Biaxial strain in the (001) plane needed for a chosen minimum direct gap in SiO2 (rutile)

This entry tracks a search for the biaxial strain in the (001) plane that brings the minimum direct gap of SiO2 (rutile) to 7.9 eV, within 0.1 eV, using HSE06@PBE calculations in GPAW 26.7.0. Be aware that the structures were not relaxed with the same method. The relaxation was done earlier with PBEsol. Bear in mind that we can only look at -2, -1, 0, +1 and +2 %, since those are the settings for which runs can be done here.

The search begins at 0 %, which gives 7.5 eV.

This falls short of the target, but a single run cannot tell which way to go. A second run at −2 % gives 7.9 eV.

The search is finished: the result lies within the tolerance, reached in two runs.